## Finding the biaxial strain in the (0001) plane that gives MoSeS (P-6m2) a chosen band gap

The question here is which biaxial strain in the (0001) plane sets the band gap of MoSeS (P-6m2) to 0.333 eV, within 0.020 eV, and we answer it with LDA calculations in FLEUR. We use crystal structures that were relaxed beforehand with PBE+D3(BJ). Calculations are possible at -0.8, 0, +0.8 and +1.6 % and at no intermediate or further settings.

At 0 %, the first run yields 0.647 eV.

The result exceeds the target, but one run alone does not indicate the direction. A second run at -0.8 % gives 0.709 eV.

This moves away from the target, so the next run lies on the other side, at +0.8 %. It gives 0.491 eV.

From a linear estimate through the last two runs, the target lies at about +1.96 %. The closest setting we can use is +1.6 %, which gives 0.345 eV.

With this value inside the tolerance, no further run is needed.